We want to find the share of S replaced by Te at which CaS (rock salt) has a volume per atom of 27.0 Å³, to within 0.4 Å³, using PBEsol in VASP 6.6.1. Runs are only possible at the following settings: 0, 25, 50, 75 and 100 %.

The first run, at 75 %, gives 29.2 Å³. This is too high, and a single run does not tell us which way to go, so a second run is made at 25 %. It gives 24.8 Å³. A straight line through the last two runs reaches the target at about 50 %. The nearest available setting is 50 %, and it gives 27.1 Å³. That is close enough to the target of 27.0 Å³, and no further runs are needed.